Volume per atom of BP (zinc blende) as a function of biaxial strain in the (001) plane

Goal: find the biaxial strain in the (001) plane at which the volume per atom of BP (zinc blende) equals 11.43 Å³ to within 0.06 Å³. Method: PET-OMat-S calculations in UPET. Only the following settings can be used in a run: -3, -1.5, 0, +1.5 and +3 %.

The first run, at 0 %, gives 11.74 Å³. The next run uses -1.5 % and gives 11.46 Å³. This choice follows from two facts: the value so far is too high, and stretching a crystal usually gives it more volume. This is within the tolerance, so the search ends.